Calculations with EAM in LAMMPS are used to find the pressure that brings the density of TiCu (P4/nmm) to 6.56 g/cm³, within 0.02 g/cm³. Calculations are available only at the following settings: 0, 2, 4, 6 and 8 GPa.

The run at 0 GPa comes first and gives 6.23 g/cm³. Because pressure raises the density and the value so far is too low, 2 GPa is the setting to try next. It gives 6.34 g/cm³. Drawing a straight line through the last two results puts the target near 6.0 GPa. At 6 GPa, the nearest setting, the value is 6.55 g/cm³. The result meets the target of 6.56 g/cm³ within the tolerance, so no further run is needed. The search took three runs.